Which of 12 crystals of space group I4/mmm has a transverse speed of sound of 2.946 km/s, within 0.100 km/s? Calculations with PBEsol in the unnamed plane-wave code answer this, one candidate at a time.

Each candidate's mean atomic mass is known beforehand, as the following table shows.

```
candidate	mean atomic mass (u)
CoCu2	62
NbAl3	43
InNi3	73
MoSn2	111
TiCo2Si2	44
FeSiGe	52
Fe2NiPd5	88
LuAu2	190
Ta3NbC4	85
NiAuSn	125
ZrCu2Si2	55
Fe2PdPt5	149
```

Earlier results for crystals of space group I4/mmm show that those with a higher mean atomic mass mostly have a lower transverse speed of sound. This guides the choice among the candidates.

1. We begin with CoCu2, for which the calculation gives 2.666 km/s.
2. This is too low, so a crystal with a lower mean atomic mass comes next: FeSiGe, whose mean atomic mass is 52 u. It gives 4.050 km/s.
3. Taking the last two results as lying on a straight line, one expects the target near a mean atomic mass of 60 u. We therefore calculate ZrCu2Si2, whose mean atomic mass of 55 u is the closest left, and obtain 3.413 km/s.

The search ends after three runs without a crystal that meets the requirement. Both the values obtained and the guiding rule indicate that a mean atomic mass between 55 u and 62 u would be needed, yet no untried candidate has a mean atomic mass in that range. Of the crystals examined, CoCu2 came nearest, with 2.666 km/s.